The question here is which of 11 point defects in crystals that contain selenium has a defect formation energy of −0.5 eV, within 0.1 eV. We calculate the defect formation energy for one candidate at a time with PET-MAD-S 1.6+D3(BJ) in UPET.

We start from the maximum shift of a host atom of the candidates, which earlier calculations have already provided.

| candidate | crystal structure | defect | max. shift of a host atom (Å) |
|---|---|---|---|
| HfSnSe2S2 | P2/m | Sn interstitial, cell of 25 atoms | 0.4 |
| Sn2SeS3 | P3m1 | H interstitial, cell of 25 atoms | 0.1 |
| GaCuSe2 | I-42d | Ga-on-Cu antisite, cell of 32 atoms | 0.1 |
| BiSbTe2Se | R3m | Te interstitial, cell of 36 atoms | 1.2 |
| W4MoSe5S5 | Cm | S-on-Se antisite (site 4 of 5), cell of 30 atoms | 0.1 |
| BiSbSe3 | R3m | Sb-on-Se antisite (next to 3 Sb), −0.5% biaxial strain in the (0001) plane, cell of 35 atoms | 0.1 |
| Ga8Se5S3 | P3m1 | Se vacancy (site 4 of 5), cell of 47 atoms | 0.3 |
| InSb3Te3Se3 | P1 | Se-on-Sb antisite (site 3 of 3), cell of 30 atoms | 0.5 |
| Mo2Se3S | P3m1 | S-on-Se antisite (site 1 of 3), cell of 24 atoms | 0.0 |
| Sn3Se2S4 | – | Se vacancy, sheet, cell of 26 atoms | 0.6 |
| Sb2TeSe2 | R-3m | Sb vacancy, cell of 34 atoms | 0.2 |

The choice is guided by a trend seen in earlier results for point defects in crystals that contain selenium: the ones with a larger maximum shift of a host atom mostly have a higher defect formation energy. Our first calculation is for the Sn interstitial in HfSnSe2S2. The result is 0.6 eV. Too high, so the next candidate should have a smaller maximum shift of a host atom. We take the S-on-Se antisite in Mo2Se3S (0.0 Å) and get −0.5 eV. This is close enough to the target of −0.5 eV, so the search ends with this crystal after two runs.